This brief looks for the biaxial strain in the (100) plane at which SiGe2Sn (Pm) has a density of 4.94 g/cm³, to within 0.01 g/cm³. The calculations use r2SCAN and are run with VASP 6.6.1. For reference, the available settings are -1.5, -0.75, 0, +0.75 and +1.5 %, and no others.

The first run, at 0 %, gives 4.88 g/cm³.

It is known that stretching a crystal usually lowers its density. With the current value too low, the next setting to try is -0.75 %, which yields 4.94 g/cm³. That is close enough to the target of 4.94 g/cm³, and the search stops here.